On the maximum zone-centre phonon frequency without LO shift of crystals of four elements and the search for a target value

We search 11 crystals of four elements for a maximum zone-centre phonon frequency without LO shift of 730 cm⁻¹, allowing a tolerance of 30 cm⁻¹. Each candidate is treated individually with SevenNet at the SevenNet-0 level. For each candidate, the mean nearest-neighbour distance has been determined in earlier calculations. These values are collected below.

| candidate | structure | mean nearest-neighbour distance (Å) |
|---|---|---|
| Sc2Al2GaP5 | Imm2 | 2.4114 |
| Ti2NbPbO6 | R32 | 2.0474 |
| ZrNbSi2O8 | I-4m2 | 1.7284 |
| AlGa2PN2 | I-4m2 | 2.0421 |
| Gd2GaAu2P | P-6m2 | 2.7648 |
| ZrSnPb2O6 | Fm-3m | 2.2430 |
| ScAlSi2O7 | C2 | 1.7047 |
| RuGePb2O6 | I4/m | 2.0805 |
| AlInBiAs | Pm | 2.6174 |
| YScAl2N4 | P2/m | 2.1661 |
| Ta3NbCr2C6 | P3 | 2.0497 |

Among crystals of four elements, previous calculations indicate that a larger mean nearest-neighbour distance generally accompanies a lower maximum zone-centre phonon frequency without LO shift, and the selection is made accordingly. Calculation of the maximum zone-centre phonon frequency without LO shift of AlInBiAs, the first candidate, gives 285 cm⁻¹. The result being too low, the search proceeds to Ta3NbCr2C6, whose mean nearest-neighbour distance of 2.0497 Å is smaller. It returns 736 cm⁻¹. With this result, the desired crystal has been found after two runs in total.